# Searching crystals that contain tin for one with a wanted transverse speed of sound

Here is how I searched the 13 crystals that contain tin for one with a transverse speed of sound of 1.499 km/s, to within 0.100 km/s. Each transverse speed of sound was calculated separately with MACE-MPA-0 in MACE.

Each candidate's mean nearest-neighbour distance was already available from earlier calculations, and the table below lists them.

| candidate | structure | mean nearest-neighbour distance (Å) |
|---|---|---|
| SiGeSn2 | P-4m2 | 2.61 |
| Hf2SiSnO8 | Cmm2 | 1.93 |
| AgSnTeSe | R3m | 2.92 |
| V4GeSnC4 | P3m1 | 2.02 |
| CoPtSn4 | P4/mmm | 2.73 |
| Si2Ge3Sn2C | Pmm2 | 2.24 |
| RuOs3GeSn3 | P1 | 2.55 |
| Ni6Cu2AuSn3 | P-3m1 | 2.57 |
| GeSnS4 | I-4 | 2.28 |
| ZrSi4GeSn2O16 | Fmmm | 1.87 |
| Na2SnBi5 | I4/mmm | 3.48 |
| SiSn2N4 | spinel | 1.93 |
| TiRu2Sn | Heusler | 2.71 |

Since earlier results for crystals that contain tin show that a larger mean nearest-neighbour distance mostly comes with a lower transverse speed of sound, I let this guide the choice. For GeSnS4, the first one I calculated, the result was 1.845 km/s. To bring the value down, the next candidate needed a larger mean nearest-neighbour distance, so I took Ni6Cu2AuSn3 (2.57 Å), which gave 1.622 km/s. The last two results, joined by a straight line, point to a mean nearest-neighbour distance of about 2.73 Å. Among the remaining crystals CoPtSn4 is closest, with 2.73 Å, and it gave 1.800 km/s. The result for CoPtSn4 moved away from the target, against the rule of thumb, so the mean nearest-neighbour distance is clearly not all that counts. I carried on with the search from there. To bring the value down, the next candidate needed a larger mean nearest-neighbour distance, so I took AgSnTeSe (2.92 Å), which gave 1.544 km/s. That makes this crystal the one being looked for, and the search stops here.